**Locating a prescribed change in volume per atom among point defects in crystals that contain molybdenum**

This section reports on a search among 13 point defects in crystals that contain molybdenum for one with a change in volume per atom of 2.547 %, with a tolerance of 0.100 %. Each candidate is calculated in turn with rev-vdW-DF2 in CP2K. The distance to the site's neighbours of each candidate is known from earlier calculations and is listed below.

| candidate | crystal structure | defect | mean distance to neighbours (Å) |
|---|---|---|---|
| TaMoS4 | P-6m2 | As-doped, cell of 24 atoms | 2.65 |
| MoTe2 | P6_3/mmc | 6.25% Sb | 2.78 |
| WMoSi3Ge | P4mm | 8.33% Zn, +2% biaxial strain in the (001) plane | 2.70 |
| Al5Mo | R-3c | 12.5% W | 2.79 |
| BaMoO3 | Cmmm | 16.7% Sc, +2% biaxial strain in the (110) plane | 2.11 |
| TaMoSe2S2 | R3m | Cl-doped, cell of 24 atoms | 2.51 |
| ZrMoTe4 | P-6m2 | 2.78% Br | 2.69 |
| Mo4Se7S | R3m | I-doped, cell of 24 atoms | 2.84 |
| W3MoTe8 | Pm | 12.5% Br | 2.81 |
| NbMoSe4 | P-6m2 | Ta-doped, cell of 24 atoms | 2.59 |
| Pt2WMo | Pmm2 | 25% Au | 2.81 |
| WMoTeSe3 | P-3m1 | 25% In | 2.91 |
| NbMoS4 | P-6m2 | 25% Bi | 3.03 |

The choice among the candidates draws on earlier results for point defects in crystals that contain molybdenum, in which those with a larger distance to the site's neighbours mostly also have a larger change in volume per atom. The first candidate is MoTe2 with 6.25% Sb, whose change in volume per atom comes out as -1.226 %. Since the value falls short of the target, the next candidate was chosen with a larger distance to the site's neighbours. This is NbMoS4 with 25% Bi, at 3.03 Å, and the result was 10.122 %. The last two results, taken on a straight line, point to a distance to the site's neighbours of approximately 2.86 Å. This is best matched among the remaining crystals by I-doped Mo4Se7S, with 2.84 Å. The result was 2.520 %. This crystal meets the requirement, and the search is accordingly closed.